In this section I try to find which of 12 crystals of space group Cm that contain oxygen has a net spin moment per atom of 0.30 μB to within 0.02 μB, calculating the net spin moment per atom of one candidate after another with PBEsol in GPAW. Earlier calculations provide the volume per atom of all the candidates, and these values are collected in the following table.

| candidate | volume per atom (Å³) |
|---|---|
| NbVO4 | 12.5 |
| ZnCoO2 | 11.4 |
| Sc2FeSbO6 | 16.0 |
| Ti2NbVO8 | 12.2 |
| ZnNiO2 | 11.3 |
| Sc2FeBiO6 | 16.9 |
| Co2WGeO7 | 12.4 |
| LaTi2RuO6 | 11.8 |
| Co2WSnO7 | 13.3 |
| Co2WSiO7 | 11.9 |
| Hf2TiVO8 | 13.1 |
| MnH4BrClO2 | 13.6 |

Earlier results for crystals of space group Cm that contain oxygen show that those with a larger volume per atom mostly also have a larger net spin moment per atom, and this trend was used to guide the choice of candidates. I started with ZnCoO2, and its net spin moment per atom comes out as 0.00 μB. As this is too low, a crystal with a larger volume per atom was needed, so MnH4BrClO2 (volume per atom of 13.6 Å³) came next and gave 0.56 μB. Drawing a straight line through the last two results, the target would be reached at a volume per atom of about 12.6 Å³, so the nearest remaining candidate, NbVO4 (12.5 Å³), was calculated next and gives 0.29 μB. With a result of 0.29 μB, NbVO4 meets the target of 0.30 μB, and the search was completed in three runs.